At what strain along [010] under uniaxial stress does the transverse strain of TaAl2Co (Fmmm) reach -0.665 %, to within 0.050 %? We answer this with PET-OMat-S calculations in UPET 0.3.1. Since calculations could be done at -1.6, -0.8, +0.8 and +1.6 % only, the question must be answered among these values.

The search opens with a run at -1.6 %, which gives 0.454 %.

At present the result is too high. We know that a crystal that is stretched in one direction usually shrinks across it, and this points towards +0.8 %. That setting gives -0.369 %.

A linear estimate based on the last two results gives about +1.66 %. The closest setting available is +1.6 %, and there the result is -0.640 %.

This is within the tolerance, so the search ends here.